We go through 15 crystals that contain molybdenum one at a time, computing the formation energy with PBE in GPAW 26.7.0, until one lands within 0.080 eV/atom of −2.565 eV/atom.

We already have the mean atomic mass of each candidate, listed here:

| candidate | mean atomic mass (u) |
|---|---|
| TaMoN2 (Pnnm) | 76.23 |
| WMoO6 (Pmm2) | 46.97 |
| Al4WMo (F222) | 64.62 |
| AlCo6Mo (P4/mmm) | 59.57 |
| TaMo2 (I4/mmm) | 124.28 |
| CoNiMo2P2 (P-62m) | 61.91 |
| Ta3Co2Mo (Fmm2) | 126.11 |
| TiMoC (R3m) | 51.94 |
| Ca2WMoO8 (I-4) | 40.66 |
| CrMo5Si2 (P-4m2) | 73.49 |
| MoAs (Pnma) | 85.44 |
| WMoSi4 (P4/mmm) | 65.36 |
| TaMoSi2 (R-3m) | 83.27 |
| W2MoC3 (R32) | 83.28 |
| Ta3VMo2C6 (Pm) | 71.48 |

The choice follows a trend from earlier results: in crystals that contain molybdenum, the mean atomic mass and formation energy mostly rise together, so a higher mean atomic mass points to a higher formation energy. We begin the search at CoNiMo2P2, which yields −0.610 eV/atom. Above target, so a lower mean atomic mass is next: Ca2WMoO8 (40.66 u) gives −2.597 eV/atom. The calculation for Ca2WMoO8 returns −2.597 eV/atom, which meets the target after two runs.